### Finding a suitable elastic constant C12 among crystals of space group P-3m1

The question addressed here is which of 10 crystals of space group P-3m1 reaches an elastic constant C12 of 160.26 GPa, allowing a deviation of 3.00 GPa. Candidates were calculated singly with PBEsol in the unnamed plane-wave code. Earlier calculations provide the mean nearest-neighbour distance for every candidate, as given in the following table.

| candidate | mean nearest-neighbour distance (Å) |
|---|---|
| In2O3 | 2.16 |
| Zr3Mo3C2N4 | 2.23 |
| Ti3Mo3C2N4 | 2.15 |
| Y2O3 | 2.26 |
| Lu2O3 | 2.21 |
| Pb3SeS2 | 2.97 |
| La2O3 | 2.42 |
| CdAg2Au | 2.89 |
| Sc2O3 | 2.09 |
| Nb4W5 | 2.73 |

For crystals of space group P-3m1, earlier results indicate that the elastic constant C12 is mostly lower where the mean nearest-neighbour distance is larger. The choice of candidates follows this tendency. The first candidate is Sc2O3, whose elastic constant C12 comes out as 172.91 GPa. As the result exceeds the target, the search moves to a larger mean nearest-neighbour distance. The next candidate, In2O3 (2.16 Å), yields 165.48 GPa. Linear estimate from the last two results: a mean nearest-neighbour distance of about 2.21 Å. The closest remaining candidate is Lu2O3, at 2.21 Å. It gives 158.25 GPa. This crystal meets the target within the tolerance and is the one sought.